### Target Debye temperature: a search over crystals that contain lead

We search 8 crystals that contain lead for a Debye temperature of 209.1 K, within 10.0 K. Each candidate is calculated in turn with revTPSS in VASP.

The table below lists the mean nearest-neighbour distance of each candidate from earlier calculations.

| candidate | structure | mean nearest-neighbour distance (Å) |
|---|---|---|
| PbZrO3 | cubic perovskite | 2.26 |
| SnPbTeS | P4/mmm | 3.07 |
| PbTe | rock salt | 3.24 |
| HfPbO3 | cubic perovskite | 2.23 |
| PbSe | rock salt | 3.07 |
| PbS | rock salt | 2.97 |
| PbTiO3 | cubic perovskite | 2.14 |
| CsPbBr3 | cubic perovskite | 3.22 |

Earlier results for crystals that contain lead show that those with a larger mean nearest-neighbour distance mostly have a lower Debye temperature. This guides the choice.

We start with PbZrO3, which gives 438.2 K. This is too high. A crystal with a larger mean nearest-neighbour distance is next: PbSe, with 3.07 Å. It gives 200.7 K. That is within the tolerance, so this crystal is the one sought. The search took two runs.